We look for a crystal with an elastic constant C11 of 69 GPa, allowing 3 GPa. There are 13 candidates, all crystals that contain magnesium. The calculations use PET-OMat-S in UPET, one candidate at a time. The table below gives the mean nearest-neighbour distance for each candidate. The values come from earlier calculations.

| candidate | structure | mean nearest-neighbour distance (Å) |
|---|---|---|
| Mg2Pt | P6_222 | 2.75 |
| MgSnTeSe | R3m | 2.92 |
| MgHgSe2 | P-4m2 | 2.64 |
| MgCdCu2O4 | P3m1 | 2.01 |
| Mg6Zn2CN | P4/mmm | 2.34 |
| Mg3HgS4 | P3m1 | 2.48 |
| MgZn3Se4 | P-4m2 | 2.50 |
| Mg2AsI | P3m1 | 2.72 |
| Mg3Ag2Se4 | P-43m | 2.66 |
| Mg8Te3Se4S | P3m1 | 2.62 |
| SrMg2Bi2 | P-3m1 | 3.07 |
| K4MgAsP | R3m | 2.97 |
| Mg2CdSn2S5 | I4/mmm | 2.65 |

Among crystals that contain magnesium, earlier results link mean nearest-neighbour distance and elastic constant C11. A larger mean nearest-neighbour distance mostly means a lower elastic constant C11. We pick candidates on that basis. The calculation for Mg2AsI comes first. It gives an elastic constant C11 of 77 GPa. Too high. Next is Mg2Pt, whose mean nearest-neighbour distance is larger (2.75 Å). The result is 139 GPa. The rule of thumb did not hold for Mg2Pt. Its result moved away from the target. The mean nearest-neighbour distance is not all that counts. The search goes on. With the value too high, a larger mean nearest-neighbour distance is sought, and SrMg2Bi2 (3.07 Å) is selected. It returns 59 GPa. From the last two results, a straight line points to a mean nearest-neighbour distance near 3.03 Å. K4MgAsP is nearest among the rest, at 2.97 Å. It gives 26 GPa. The result for K4MgAsP moved away from the target. This goes against the rule of thumb. So the mean nearest-neighbour distance is not all that counts. The search goes on. Since the value is too low, we try MgSnTeSe, which has a smaller mean nearest-neighbour distance (2.92 Å). It gives 70 GPa. This crystal matches the target. The search ends.